Target: a lattice parameter a of 2.913 Å for TiNbW2C4 (Pmm2), within 0.002 Å. I vary the pressure and calculate with PBEsol, using GPAW 26.7.0. The available settings are 0, 5, 10 and 15 GPa, and nothing in between.

Starting point 0 GPa. Result: 2.946 Å. So far the result is too high. I know that pressure usually shortens the lattice parameters. That points to 5 GPa, and there I got 2.929 Å.

A straight line through the last two runs reaches the target at about 9.7 GPa. The nearest setting available is 10 GPa, which gives 2.914 Å. 10 GPa meets the target with 2.914 Å. I needed three runs.